### Adjusting the strain along [010] under uniaxial stress to reach a target transverse strain in SbSeI (Pnma)

I looked for the strain along [010] under uniaxial stress at which SbSeI (Pnma) has a transverse strain of −0.109 %, allowing 0.030 % either way, using rev-vdW-DF2 in VASP. The calculations can only be carried out at -1, -0.5, +0.5 and +1 %, so the answer is limited to these settings.

A first run at −1 % gave a value of 0.329 %.

It is known that a crystal that is stretched in one direction usually shrinks across it. As the value was too high, the next run used −0.5 %, and the result was 0.186 %.

Drawing a straight line through the last two results, one arrives at about +0.53 %. The closest setting available is +0.5 %, and it gave −0.092 %.

As this is within the tolerance, no further runs were needed. The search took three runs in total.